A band gap to order: picking from crystals of space group R3m that contain selenium

The goal is a crystal with a band gap of 1.265 eV, within 0.080 eV, from a pool of 10 crystals of space group R3m that contain selenium. Calculations with SCAN, run in VASP 6.6.1, check the candidates one by one.

We already have the mean atomic mass of each crystal, as listed here.

\begin{tabular}{lr}
\hline
candidate & mean atomic mass (u) \\
\hline
GeSe & 75.80 \\
Tl3AsSe3 & 132.14 \\
MgZnSeS & 50.18 \\
Ca2TeSe & 71.68 \\
Mg2TeSe & 63.80 \\
Be2Cd2Te3Se & 88.08 \\
Ge2TeSe & 87.96 \\
Zn2TeSe & 84.33 \\
Hg5Se4S & 135.09 \\
Cd2SeS & 83.96 \\
\hline
\end{tabular}

Within crystals of space group R3m that contain selenium, earlier results link a higher mean atomic mass to a smaller band gap in most cases. That link steers the choice. The search starts with Tl3AsSe3, whose band gap turns out to be 0.980 eV. The result is too low. Aiming higher, we pick a candidate with a lower mean atomic mass, namely Be2Cd2Te3Se with 88.08 u, and obtain 1.218 eV. That matches the target of 1.265 eV within the tolerance, so the search ends with this crystal.